At what biaxial strain in the (001) plane does MnIn4FeO8 (F-43m) have a density of 6.33 g/cm³, within 0.01 g/cm³? PBEsol runs in VASP 6.6.1 are used to find out. At -1, 0, +1 and +2 % a run is possible, and at no other setting.

Starting at 0 % yields 6.38 g/cm³. Current value: too high. It is known that stretching a crystal usually lowers its density. Accordingly, +2 % comes next and gives 6.29 g/cm³.

A straight line through the last two runs reaches the target near +1.1 %. The nearest available setting is +1 %, which gives 6.33 g/cm³. With 6.33 g/cm³, the run at +1 % meets the target. This took three runs in all.